Screening crystals of space group I-4m2 for a target effective hole mass

Which of these 13 crystals of space group I-4m2 has an effective hole mass of 0.42 mₑ, within 0.09 mₑ? I calculated the effective hole mass one candidate at a time with PBEsol in GPAW.

From earlier calculations, the band gap of each candidate is already known:

```
candidate,band gap (eV)
ZrTi2GeO8,1.790
MgCd2Te2S,1.093
LuYV2O8,2.876
AlGa2As3,0.808
AlB2P3,0.432
Al3GaIn4As8,0.381
YTaSi2O8,3.436
Al2InP2N,0.327
Mg3Te2S,2.037
Al2BAsP2,0.561
MgZn2S3,2.384
ScTaSi2O8,3.642
LaTaSi2O8,3.024
```

Past results on crystals of space group I-4m2 point one way. A larger band gap usually comes with a larger effective hole mass, and that helps decide what to try. LaTaSi2O8 goes first and comes out at 1.23 mₑ. Too high. Going to a smaller band gap, I picked MgZn2S3 (2.384 eV), which gives 0.44 mₑ. That matches the target of 0.42 mₑ, and the search is done after two runs.